We looked for the pressure at which SiO2 (rutile) has a Debye temperature of 1172 K, to within 1 K, using PBEsol in Quantum ESPRESSO. The possible settings were 0, 2, 4 and 8 GPa, and runs were restricted to these.

The search began at 0 GPa. The result was 1166 K. After the first run at the end of the range gave too low a value, the only settings left were on one side of it. We ran 2 GPa next. The result was 1173 K. That result met the target of 1172 K, and no further runs were made. Between the runs, interpolation placed exactly 1172 K at about 1.71 GPa.